This protocol describes a search through 13 crystals that contain arsenic for an effective electron mass of 0.744 mₑ, within 0.020 mₑ. The candidates are calculated one by one with GPAW 26.7.0 at the GLLB-SC level. The crystal structures had been relaxed with r2SCAN before these calculations. For each candidate, the band gap is known from previous calculations, as listed here.

```
candidate             band gap (eV)
MgGeAsP (I2_12_12_1)            2.3
K3Cu3As2 (R-3m)                 2.9
SrAsH (R3m)                     1.9
BAs (zinc blende)               1.7
Al3InAs2P2 (Pmm2)               2.1
CaMg2AsP (P3m1)                 2.8
ScAlGaInAs4 (Pm)                1.2
SrCa2As2 (P-3m1)                3.2
GaAs (wurtzite)                 1.0
Ga2AsP (Cm)                     1.9
B3SbAs2 (Imm2)                  1.2
Ba3AsPO8 (R3m)                  7.7
Ga3AlAs4 (P3m1)                 1.2
```

To guide the choice, we rely on a trend seen in earlier results for crystals that contain arsenic: where the band gap is larger, the effective electron mass is mostly larger as well.

We begin with BAs. Result: 0.292 mₑ.

The result is below the target. We therefore choose a candidate with a larger band gap, namely SrCa2As2 (3.2 eV), and obtain 0.757 mₑ.

The search is complete: this is the crystal we were after, found after two runs.